Among 8 crystals that contain selenium, one with a band gap of 0.435 eV to within 0.060 eV is sought. Candidates are calculated one after another, using vdW-DF3-opt1 in Quantum ESPRESSO. Structural relaxation preceded the calculations and was carried out with HSE06. The table below gives the known mean atomic mass of every candidate.

```
candidate           mean atomic mass (u)
MgCdSe2 (P-4m2)                       74
CdSe (zinc blende)                    96
La2SeNF (C2/m)                        78
Ag2HgSiTeSe3 (Cm)                    101
MgCd3Se4 (P-43m)                      85
AuIrSe2 (R-3m)                       137
Mg3CdSe4 (P-43m)                      63
MgSe (zinc blende)                    52
```

The selection relies on a trend seen in earlier results for crystals that contain selenium: a higher mean atomic mass mostly accompanies a smaller band gap. For the first candidate, MgCd3Se4, the band gap comes out as 0.918 eV. This is above the target, so a crystal with a higher mean atomic mass is taken next: Ag2HgSiTeSe3, with a mean atomic mass of 101 u. It gives 0.000 eV. Joining the two latest results by a straight line gives a mean atomic mass of roughly 93 u for the target. Among those left, CdSe, with 96 u, lies nearest. Its result is 0.399 eV. With this result the target of 0.435 eV is met within the tolerance, and the search among the crystals ends here.